The aim is to find the number of layers that brings the ionisation energy of GaSe (P-6m2) to 5.7 eV within 0.1 eV. We calculate this with LDA in VASP. A relaxation with PBE+D3(BJ) provides the crystal structures used here. We compute this quantity only at 1, 2, 3 and 4 layers.

We start at 3 layers and obtain 5.5 eV. The value falls short of the target. Since one run does not reveal the direction, we calculate a second point at 4 layers and obtain 5.4 eV. The last step goes the wrong way, so we move to 2 layers, on the other side, which gives 5.7 eV. This result lies within the tolerance, and the search ends.